## Single layers: which one has the wanted ionisation energy

The question is which of 8 single layers has an ionisation energy of 6.14 eV, within 0.04 eV. The ionisation energy is calculated with HSE06+D3(BJ) in VASP, one candidate at a time. The crystal structures were relaxed with PBEsol before these calculations.

Each candidate has a known band gap from previous calculations. The table shows these values.

| candidate | band gap (eV) |
|---|---|
| Bi5SbSe9 | 1.325 |
| BiSbN2F2 | 2.877 |
| Bi3SbTe6 | 1.300 |
| BiSb5Se9 | 1.018 |
| Bi2Se3 | 1.488 |
| BiAsN2F2 | 3.504 |
| Al4Te2SeS | 2.469 |
| BiPN2F2 | 3.713 |

The choice of candidate relies on earlier results for single layers. In those results, the ionisation energy is mostly higher where the band gap is larger. Candidate one is Bi2Se3. Its calculated ionisation energy is 6.37 eV. The value exceeds the target. The search moves to a smaller band gap. BiSb5Se9 has 1.018 eV and gives 5.75 eV. The last two results, joined by a straight line, suggest a band gap of about 1.314 eV. Bi5SbSe9 is nearest among those left, at 1.325 eV. It gives 6.14 eV. This crystal is the one that was searched for.